Crystals that contain tantalum: search by minimum direct gap

Among 11 crystals that contain tantalum, we look for a minimum direct gap of 1.576 eV, within 0.090 eV. One candidate at a time, LDA calculations in Quantum ESPRESSO 7.5 give the minimum direct gap. We relax the crystal structures with PBE before these calculations. The following table gives the mean atomic mass, known in advance, for each candidate.

```
candidate           mean atomic mass (u)
Na2TaNbO6 (R3)                     41.58
Ta2O5 (I4/mmm)                     63.13
TaNbAu2S6 (Pmc2_1)                 86.02
Na3TaH6O7 (R3)                     21.64
TaVO5 (Pm)                         44.56
TaNbH2O6 (R3)                      37.19
Sc2TaNbO8 (C2)                     40.98
TaVO5 (C2/m)                       44.56
Ta3SbO10 (Amm2)                    58.90
TaAlO4 (Cmc2_1)                    45.32
TaNbO5 (Pm)                        50.55
```

The choice of candidates follows earlier results for crystals that contain tantalum, in which those with a higher mean atomic mass mostly show a smaller minimum direct gap.

First comes Ta3SbO10, with a result of 3.020 eV.

We need a lower result, so we take TaNbAu2S6, with a higher mean atomic mass of 86.02 u. The calculation gives 0.168 eV.

The value falls short, and Ta2O5 (mean atomic mass 63.13 u, which is lower) comes next, giving 1.546 eV.

This crystal matches the target of 1.576 eV, and the search ends.